Calculations with revPBE+D3(BJ) in VASP 6.6.1 were used to establish at which pressure the mean nearest-neighbour distance of Cu3SbP (P-6m2) comes to 2.196 Å, with a tolerance of 0.004 Å. The runs are restricted to the settings 0, 5, 10 and 15 GPa.

An initial calculation at 15 GPa resulted in 2.174 Å. Because pressure usually brings the atoms closer together, a result that is too low indicates on which side the next setting lies. 10 GPa was therefore run, giving 2.197 Å. The required value of 2.196 Å is reproduced within the tolerance. No further settings were tried.